The task is to find which of 10 crystals that contain zinc comes to a formation energy of -0.4480 eV/atom, allowing 0.0700 eV/atom. The candidates are calculated with PBEsol in VASP, one at a time.

The volume per atom of each candidate is already known from earlier calculations and is listed in the table below.

```json
[
  {"candidate": "ZnTlF3", "structure": "cubic perovskite", "volume per atom (Å³)": 13.96},
  {"candidate": "Zn2In2CdO6", "structure": "R3m", "volume per atom (Å³)": 13.50},
  {"candidate": "Zn2CdHg3S6", "structure": "P3m1", "volume per atom (Å³)": 23.22},
  {"candidate": "La2Zn6Ge2Sn", "structure": "Amm2", "volume per atom (Å³)": 19.51},
  {"candidate": "Zn3AlGaO6", "structure": "R3m", "volume per atom (Å³)": 10.87},
  {"candidate": "Zn2CuO3", "structure": "C2", "volume per atom (Å³)": 11.64},
  {"candidate": "BaSrZnO3", "structure": "Imm2", "volume per atom (Å³)": 16.20},
  {"candidate": "ZnNiSb", "structure": "half-Heusler", "volume per atom (Å³)": 16.73},
  {"candidate": "Zn7Se2S5", "structure": "I-4m2", "volume per atom (Å³)": 20.11},
  {"candidate": "Zn3CdO4", "structure": "I-42m", "volume per atom (Å³)": 12.82}
]
```

Earlier results for crystals that contain zinc show that those with a larger volume per atom mostly also have a higher formation energy. This was used to guide the choice of candidates.

For the first candidate, Zn2In2CdO6, the calculated formation energy is -1.4186 eV/atom. The result lies below the target, so La2Zn6Ge2Sn is tried next, as its volume per atom is larger (19.51 Å³). It gives -0.4354 eV/atom. With this value inside the tolerance, this crystal is the one that was looked for.